### Screening crystals that contain nitrogen for a given elastic constant C33

Here is how I searched 12 crystals that contain nitrogen for an elastic constant C33 of 145.49 GPa, to within 10.00 GPa. Each candidate was calculated separately with SevenNet-l3i5+D3(BJ) in SevenNet. Here is the volume per atom for each candidate, taken from earlier calculations:

```
candidate  structure  volume per atom (Å³)
ScAlB2N4       P-42m                   8.8
Si5PbN8         R-3m                   9.4
Al2GaInN4      P-42m                  11.8
Sc5Al3N8        R-3m                  10.1
ScGaIn4N6         P3                  14.7
CaMg2N2        P-3m1                  12.9
Y2ScAlN4       P-42m                  15.0
AlIn3N4         P3m1                  14.4
RbInH8N4        P4/n                  11.1
Sc4InN5         R-3m                  11.5
Ge5SnN8         R-3m                  10.7
GaNO4            I-4                  11.1
```

From what we already know about crystals that contain nitrogen, a lower elastic constant C33 usually comes with a larger volume per atom. That guided the next pick.

1. For CaMg2N2, my first calculation, I got 199.99 GPa.
2. That was too high. I tried AlIn3N4 next, with a volume per atom of 14.4 Å³, which is larger, and found 253.74 GPa.
3. The result for AlIn3N4 moved away from the target, against the rule of thumb, so the volume per atom clearly isn't all that counts. I carried on with the search. To lower the result, a candidate with a larger volume per atom is selected, namely Y2ScAlN4 (15.0 Å³). It yields 147.40 GPa.

So this is the crystal I was looking for, and I stopped after three runs.